LiSiBO4 (I-4): locating the pressure that yields a chosen basal-plane lattice thermal conductivity at 300 K

Target for this series: a basal-plane lattice thermal conductivity at 300 K of 38.0 W/(m K) for LiSiBO4 (I-4), within 0.8 W/(m K), by adjusting the pressure. Calculations are done with PET-OMat-S in UPET. No settings other than 0, 5, 10 and 15 GPa could be computed in this series.

The series began at 0 GPa, with a result of 21.2 W/(m K). Since the first run already sat at the end of the range and fell short of the target, the only settings left to test are on the opposite side. Setting 10 GPa was taken next and gave 35.0 W/(m K). The direction was correct but the step too small. Continuing to 15 GPa gave 37.6 W/(m K). The result agrees with the target of 38.0 W/(m K) within the tolerance, so no further runs are needed. The search took three runs.

The runs described above are listed below in the order in which they were carried out.

| pressure (GPa) | basal-plane lattice thermal conductivity at 300 K (W/(m K)) |
|---|---|
| 0 | 21.2 |
| 10 | 35.0 |
| 15 | 37.6 |